The question here is which of 14 crystals that contain indium has a transverse speed of sound of 1.877 km/s, within 0.100 km/s. The transverse speed of sound is calculated one candidate at a time with PET-OMat-S in UPET.

Before the search starts, the mean atomic mass of each candidate is known. The values are given below.

| candidate | mean atomic mass (u) |
|---|---|
| In2AsP (P-4m2) | 84 |
| Sc5In3N8 (Pmm2) | 43 |
| Sc2Ga2InN5 (R-3m) | 41 |
| In3Cu3AgSn (Pmm2) | 95 |
| AlGaInAs3 (Cc) | 73 |
| AlIn5As3N3 (P3m1) | 72 |
| TmInFe2 (Heusler) | 99 |
| V2Zn5In (C222) | 68 |
| In3NiCu (P3m1) | 93 |
| Ga3In5Sb8 (I-4m2) | 110 |
| In2CN (R-3m) | 64 |
| Al2GaInSb2As2 (Pm) | 79 |
| InNi2Cu (I4/mmm) | 74 |
| InPtSn (P4/mmm) | 143 |

For crystals that contain indium, previous calculations suggest that a higher mean atomic mass usually goes together with a smaller value of the transverse speed of sound. The search made use of this trend.

TmInFe2 is calculated first, with a result of 1.703 km/s. This is too low, so the next candidate has a lower mean atomic mass: In3NiCu, with 93 u. It gives 1.965 km/s. The result is within the tolerance, which means this crystal is the answer, found after two runs.